# Picking a crystal from crystals of two elements by its mean nearest-neighbour distance

Using SevenNet-l3i5+D3(BJ) in SevenNet 0.13.0, we calculate the mean nearest-neighbour distance of 13 crystals of two elements one by one until a value of 2.387 Å, within 0.050 Å, turns up.

For each candidate, the mean atomic mass is known in advance:

```
candidate,mean atomic mass (u)
AlP (zinc blende),28.98
CdI2 (P-3m1),122.07
PbO (Pbcm),111.60
Sc2Te3 (R-3m),94.54
GeO2 (P4_12_12),34.88
TiO2 (P6_3/mmc),26.62
MoS2 (R3m),53.36
GaSe (R3m),74.35
BeO (zinc blende),12.51
SrTe (rock salt),107.61
CdSe (wurtzite),95.69
GeC (P3m1),42.32
BeF2 (P6_222),15.67
```

Earlier results for crystals of two elements point to a trend. A higher mean atomic mass mostly comes with a larger mean nearest-neighbour distance, so we pick candidates accordingly. We start with BeF2. Its mean nearest-neighbour distance comes out as 1.553 Å. The result is below the target, which points to a crystal with a higher mean atomic mass. For GaSe, with a mean atomic mass of 74.35 u, the value obtained is 2.459 Å. The value is above the target. A lower mean atomic mass is therefore sought, and MoS2 (53.36 u) is calculated next, giving 2.404 Å. The result is close enough to 2.387 Å, so we have found the crystal we were after.